There are 16 crystals that contain cobalt to choose from, and the one wanted has a maximum instantaneous d-shell moment of 3.031 μB, to within 0.070 μB. Its maximum instantaneous d-shell moment is found by calculations with PBEsol+DMFT in w2dynamics, done for one candidate after another. A separate method, PBEsol, was used to relax the crystal structures before these calculations were made. The DMFT results are for the paramagnetic state at 600 K.

The following table shows the maximum lasting d-shell moment of the candidates, which is known from earlier calculations.

| candidate | structure | max. lasting moment of a d shell (μB) |
|---|---|---|
| Mn4Co2SiSn | P-4m2 | 3.08 |
| CoAg | R-3m | 1.47 |
| ZrGa5Co | P4/mmm | 0.07 |
| CoNi | WC type | 0.93 |
| Fe6CoGe | P4/mmm | 2.23 |
| Al2InFe3Co6 | Immm | 2.56 |
| Fe3Co5 | I4/mmm | 1.63 |
| La2MnCoO6 | R-3 | 2.97 |
| Co3Pt2 | P-3m1 | 1.18 |
| MnCo2Sn3 | Imma | 2.77 |
| FeCo5 | P-62m | 1.42 |
| FeCoSi | P-3m1 | 2.33 |
| CoCuPdPt | Pmmm | 1.80 |
| Ti2Al5Co | P4/mmm | 0.49 |
| CoCN2 | P6_3/mmc | 0.29 |
| AlCoCuRu | P4mm | 0.51 |

The choice of candidates was guided by a trend seen in earlier results for crystals that contain cobalt: those with a larger maximum lasting d-shell moment mostly have a larger maximum instantaneous d-shell moment.

1. The first candidate is CoCuPdPt, and its maximum instantaneous d-shell moment comes out as 1.970 μB.
2. The value is too low. The next choice is therefore Mn4Co2SiSn, which has a larger maximum lasting d-shell moment of 3.08 μB, and its result is 3.331 μB.
3. A linear estimate points to a maximum lasting d-shell moment of about 2.80 μB. Among the remaining crystals, MnCo2Sn3 is closest (2.77 μB). For it, 3.067 μB is found.

Since this lies within the tolerance, this crystal is the one being searched for.